For TiPtSe4 (P2/m), the density depends on the pressure. We look for the setting that gives 7.06 g/cm³, within 0.05 g/cm³, using r2SCAN+D3(BJ) in VASP. The available settings are limited to 0, 2, 4 and 8 GPa. Other settings cannot be computed.

At 4 GPa, the starting point, the value comes out as 7.70 g/cm³. Here the result is too high. Since pressure raises the density, we can tell where to look rather than guess. The next run uses 0 GPa, and it yields 7.06 g/cm³. This meets the target of 7.06 g/cm³ within the tolerance. The search took two runs.